### HfSnTe4 (I-4): finding the biaxial strain in the (001) plane that gives a chosen volume per atom

The task is to find the biaxial strain in the (001) plane that gives HfSnTe4 (I-4) a volume per atom of 39.9 Å³, to within 0.1 Å³. The volume per atom is calculated with PBE in GPAW 26.7.0. The settings open to calculation are -2.4, -1.2, 0, +1.2 and +2.4 %.

At +1.2 %, the calculation yields 41.4 Å³. At this stage the value is too high. Because stretching a crystal usually gives it more volume, the search moves to 0 %. The result is 40.9 Å³. By a linear estimate, the target lies at about -2.4 %. The closest setting we can use is -2.4 %, which gives 39.9 Å³. With this result the target is met within the tolerance. In total the search took three runs.

The table below lists all runs described above in the order in which they were made.

```
strain (%)  volume per atom (Å³)
1.2                         41.4
0                           40.9
-2.4                        39.9
```